A crystal with a chosen electron affinity among single layers

Among 8 single layers, one with an electron affinity of 5.437 eV is sought. The tolerance is 0.050 eV. Candidates are calculated one after the other with optB88-vdW in SIESTA 5.4.2. Before these calculations, the structures had been relaxed with PBEsol.

For each candidate, the band gap is known from previous calculations. The table collects these values.

\begin{tabular}{lr}
\hline
candidate & band gap (eV) \\
\hline
ZrHfSe4 & 0.50 \\
CdGeCl6 & 2.60 \\
HfSnS4 & 0.23 \\
WMoTe4 & 1.17 \\
ZrSnS4 & 0.19 \\
CdGeBr6 & 1.50 \\
ZrHfSe2S2 & 0.50 \\
ZrHfS4 & 1.07 \\
\hline
\end{tabular}

Earlier results cover single layers. In them, a smaller electron affinity usually accompanies a larger band gap. That trend guides which candidate comes next.

A first calculation for ZrSnS4 gives 6.363 eV.

This lies above the target. The search moves to a larger band gap. The candidate is WMoTe4 (1.17 eV), and it gives 3.768 eV.

That is too low. The next candidate has a smaller band gap. It is HfSnS4, with a band gap of 0.23 eV. It gives 6.340 eV.

That is too high. The next candidate has a larger band gap. It is ZrHfS4, with a band gap of 1.07 eV. It gives 5.444 eV.

The match is found. The search ends here, after four runs.